The question is this. At what biaxial strain in the (110) plane does the strain normal to the plane of GaAlAs2 (P-4m2) reach 1.57 %, within 0.30 %? We answer it with PBEsol calculations in Quantum ESPRESSO 7.5. Calculations can be run at -3, -1.5, +1.5 and +3 %, and at no other setting.

To begin, we take +3 %. This yields -2.91 %.

So far the value is too low. Since a crystal that is stretched in a plane usually gets thinner across it, the search moves to -1.5 %. The result is 1.42 %. This meets the target of 1.57 %. We stop here.